# A hunt through films that contain zinc for a given electron affinity

We look among 10 films that contain zinc for an electron affinity of 4.476 eV, within 0.050 eV. The electron affinity is computed for a single candidate at a time, using PBE in GPAW 26.7.0.

The mean nearest-neighbour distance of every candidate is already known from earlier calculations. Here they are.

```
candidate,crystal structure,film,mean nearest-neighbour distance (Å)
MgZn2O3(010),Imm2,14.7 Å,1.96
ZnHgSe2(10-10),P6_3mc,3.7 Å,2.46
BaZnPF(100),P4/nmm,4.2 Å,2.48
Zn3Se2S(10-10),P6_3mc,10.3 Å,2.38
ZnCl2(110),I-42d,8.3 Å,2.23
SrZn2As2(11-20),P-3m1,6.4 Å,2.62
ZnTe(11-20),wurtzite,10.9 Å,2.63
ZnS(10-10),P6_3mc,16.7 Å,2.31
Zn2SeS(11-20),P3m1,7.9 Å,2.33
ZnO(001),rock salt,4.3 Å,2.13
```

For films that contain zinc, earlier results point one way. When the mean nearest-neighbour distance is larger, the electron affinity is mostly smaller. That helps decide which candidate to try.

The first candidate is ZnHgSe2(10-10). Its electron affinity comes out at 4.357 eV.

Too low. Zn3Se2S(10-10) has a smaller mean nearest-neighbour distance, namely 2.38 Å, so it comes next. It gives 3.965 eV.

This goes the wrong way. Zn3Se2S(10-10) did not follow the trend, which shows that the mean nearest-neighbour distance alone does not decide. We continue. To bring the value up, we need a smaller mean nearest-neighbour distance. ZnCl2(110) has 2.23 Å and gives 4.011 eV.

To bring the value up, we need a smaller mean nearest-neighbour distance. ZnO(001) has 2.13 Å and gives 4.488 eV.

This is the crystal the search was looking for.